This record addresses the following question: at which pressure does the density of Sc3InN4 (Pm-3m) reach 5.50 g/cm³, within 0.02 g/cm³? The answer is determined by calculations with MACE-MPA-0 in MACE. The search is restricted to the computed settings, namely 0, 5, 10, 15 and 20 GPa.

Starting at 20 GPa, the value obtained is 5.84 g/cm³. As pressure raises the density, and the value obtained so far was too high, the search continued with 15 GPa. The result was 5.74 g/cm³.

From the last two points, a linear estimate puts the target at roughly 3.0 GPa. The nearest setting is 5 GPa, where the result is 5.50 g/cm³. The search therefore ends, having required three runs in total.

A complete list of the runs described above follows, arranged in the order of execution.

```
pressure (GPa)	density (g/cm³)
20	5.84
15	5.74
5	5.50
```